The task is to find the share of Sn replaced by Zr at which Si2GeSn3N8 (Pm) has a density of 4.3 g/cm³, within 0.1 g/cm³. The calculations are carried out with PBE in VASP. Calculations are possible at 0, 33.3, 66.7 and 100 %, but not at any setting in between.

Starting at 33.3 %, we obtain 4.8 g/cm³. Since the value is too high and one run cannot indicate the direction, we try 0 % next. This gives 5.1 g/cm³.

A linear estimate from the last two runs puts the target at about 89 %. The nearest setting we can use is 100 %, giving 4.3 g/cm³. That is within the tolerance, so 100 % is the answer, with a value of 4.3 g/cm³.

The table below lists every run described above, in the order in which they were carried out.

| share replaced (%) | density (g/cm³) |
|---|---|
| 33.3 | 4.8 |
| 0 | 5.1 |
| 100 | 4.3 |